Protocol: the pressure needed for a target mean nearest-neighbour distance of MgAl2GeC (P3m1)

At which pressure does the mean nearest-neighbour distance of MgAl2GeC (P3m1) come to 2.2515 Å, within 0.0020 Å? I settle this with r2SCAN calculations in GPAW 26.7.0. My calculations are restricted to the settings 0, 1.5, 3, 4.5 and 6 GPa, so I cannot evaluate any value in between.

My first calculation is at 4.5 GPa, with a result of 2.2580 Å. The last run left the value too high. Given that pressure usually brings the atoms closer together, the next setting should be 6 GPa. With it I get 2.2503 Å. This is within the tolerance, so I stop here.